**Finding a crystal with a given transverse speed of sound among crystals that contain silicon**

The aim was to find, among 12 crystals that contain silicon, a crystal with a transverse speed of sound of 3.92 km/s within 0.10 km/s. Calculations used SevenNet-l3i5 in SevenNet, one candidate after another.

The candidates and their mean nearest-neighbour distance, taken from earlier calculations, are given below.

```
candidate   structure  mean nearest-neighbour distance (Å)
Si2CSO             Cc                                1.799
NbSiC2            R3m                                1.969
SiGe3           P-4m2                                2.441
CdSiN2           P3m1                                1.843
HfSi5Ge6           C2                                2.428
SnSiO4        P-42_1m                                1.845
Rh3Si2Se2        R-3m                                2.437
Si3Ge3Sn2        P3m1                                2.492
ZrW2Si2        I4/mmm                                2.570
ScAlSi2O7          C2                                1.705
MgZnSiO4   I2_12_12_1                                1.750
CsKSiF6         F-43m                                2.034
```

Earlier results for crystals that contain silicon show that those with a larger mean nearest-neighbour distance mostly have a lower transverse speed of sound. We used this to guide the choice.

1. CsKSiF6 was calculated first. It gives 1.25 km/s.
2. The value is too low. The next candidate, MgZnSiO4, has a smaller mean nearest-neighbour distance of 1.750 Å and gives 3.46 km/s.
3. The result falls short of the target. ScAlSi2O7, with its smaller mean nearest-neighbour distance of 1.705 Å, gives 4.64 km/s.

The search ended without a match. From the results so far and the search rule, the wanted crystal should have a mean nearest-neighbour distance between 1.705 Å and 1.750 Å. None of the untried candidates lies in this range. The closest result was that of MgZnSiO4, with 3.46 km/s.